Target for Rh (fcc): a mean nearest-neighbour distance of 2.664 Å, within 0.002 Å. I change the biaxial strain in the (001) plane and calculate each setting with PBE in VASP. My runs have to be done at one of -1.5, -0.75, 0, +0.75 and +1.5 %.

Run 1 at 0 %: 2.704 Å. The current value is too high, and stretching a crystal usually moves its atoms apart. That points me to -0.75 %, which came out at 2.684 Å. By a straight line through the last two results, the target lies at about -1.50 %. I ran the nearest setting, -1.5 %, and got 2.664 Å. Good enough: the result is within tolerance, and I made three runs in total.